Oxygen vacancies: selection by defect formation energy

Search across 11 oxygen vacancies. Target defect formation energy: 6.73 eV ± 0.10 eV. Each candidate is run with r2SCAN in the unnamed plane-wave code.

Earlier calculations supply maximum shift of a host atom for all candidates, listed below.

| candidate | crystal structure | defect | max. shift of a host atom (Å) |
|---|---|---|---|
| Zn3AlInO6 | R3m | O vacancy (site 3 of 6), cell of 32 atoms | 0.26 |
| InHO2 | Pmn2_1 | O vacancy (site 2 of 2), cell of 31 atoms | 0.14 |
| MgZnSn2O6 | R3 | O vacancy (site 1 of 2), cell of 39 atoms | 0.25 |
| Al5HO8 | P6_3mc | O vacancy (site 3 of 4), cell of 27 atoms | 0.06 |
| TaNbP2O10 | P4mm | O vacancy (site 3 of 4), cell of 27 atoms | 0.14 |
| BaY2O4 | spinel | O vacancy, cell of 27 atoms | 0.11 |
| ScTaO4 | P2/c | O vacancy (next to 2 Sc and 1 Ta), cell of 23 atoms | 0.06 |
| Ba3SrMo4O16 | P1 | O vacancy (site 2 of 16), cell of 23 atoms | 0.25 |
| BaNb2PbO6 | P4/mmm | O vacancy (site 2 of 2), cell of 29 atoms | 0.49 |
| ScV2AgO7 | C2 | O vacancy (site 3 of 4), cell of 32 atoms | 0.98 |
| ZnH2O2 | – | O vacancy, sheet, cell of 34 atoms | 1.10 |

Earlier results on oxygen vacancies show a trend: where maximum shift of a host atom is larger, defect formation energy is mostly lower. Candidates are chosen with this in mind.

The first crystal calculated is the O vacancy in ScV2AgO7, with a defect formation energy of 4.43 eV.

The result is below target, so the O vacancy in MgZnSn2O6, with a smaller maximum shift of a host atom of 0.25 Å, is next. It gives 4.28 eV.

Against expectation, the O vacancy in MgZnSn2O6 lands further from the target. So maximum shift of a host atom is not the only factor. Result too low. Next candidate the O vacancy in Al5HO8, maximum shift of a host atom 0.06 Å, smaller than before. Result 7.41 eV.

Straight-line estimate for maximum shift of a host atom: 0.10 Å. Of the remaining crystals, the O vacancy in BaY2O4 (0.11 Å) comes closest. Result 6.66 eV.

Target met. This crystal ends the search after four runs.